For ScInN2 (P2/m), we look for the share of Sc replaced by Al that brings the formation energy to -0.623 eV/atom, within 0.020 eV/atom. Each run uses PET-OMat-S in UPET 0.3.1. The settings we can actually compute are 0, 33.3, 66.7 and 100 %, and that is the full list.

The first run, at 0 %, gives -0.815 eV/atom. Starting at an end of the range, we get a value that is too low. That leaves one direction to search in. 66.7 % comes next and gives -0.449 eV/atom. The linear estimate from the last two runs puts the target at about 35 %. So we go to 33.3 %, the nearest setting we have, which gives -0.637 eV/atom. That is within the tolerance, so we stop here after three runs.